Search among crystals that contain tungsten for a set Fermi velocity

This entry records a search among 11 crystals that contain tungsten for one with a Fermi velocity of 2.696 ×10⁵ m/s, within 0.060 ×10⁵ m/s. Candidates are calculated one after another with revPBE, using SIESTA 5.4.2. The geometries come from an earlier relaxation with PBEsol.

The mean atomic mass of each candidate is already known and is listed below.

| candidate | mean atomic mass (u) |
|---|---|
| Ni2WSn (Heusler) | 104.98 |
| TaWC2 (Pmm2) | 97.20 |
| TaW3 (Cu3Au type) | 183.12 |
| TiRh2W (P4/mmm) | 109.38 |
| TiWC2 (Pmm2) | 63.93 |
| MnWSi2 (Amm2) | 73.74 |
| MnWC2 (Amm2) | 65.70 |
| NbWC2 (Pmm2) | 75.19 |
| TiCu2W (P4/mmm) | 89.70 |
| TaWMo (Fmm2) | 153.58 |
| VWC2 (Pmm2) | 64.70 |

Earlier results for crystals that contain tungsten show that those with a higher mean atomic mass mostly have a higher Fermi velocity, which guides the choice of candidate. The search starts with MnWC2, which gives 3.887 ×10⁵ m/s. As the result is too high, the search moves to a lower mean atomic mass, choosing TiWC2 (63.93 u). This gives 2.662 ×10⁵ m/s. This is the crystal being sought, so the search ends here.